Calculations with PBE in SIESTA were used to locate the pressure at which the lattice parameter a of Y2C (R-3m) came to 3.61 Å, within 0.01 Å. Only the settings 0, 1.5, 3, 4.5 and 6 GPa were available for the calculations.

We started at 6 GPa and obtained 3.53 Å. It is known that pressure usually shortens the lattice parameters. As the current value was too low, 3 GPa was tried next and yielded 3.56 Å. Continuing in the same direction beyond the last setting, a run at 1.5 GPa gave 3.59 Å. A linear estimate from the last two runs placed the target near 0.5 GPa. The run at 0 GPa, the closest available setting, yielded 3.61 Å. The target of 3.61 Å was thus met within the tolerance, and no further runs were made.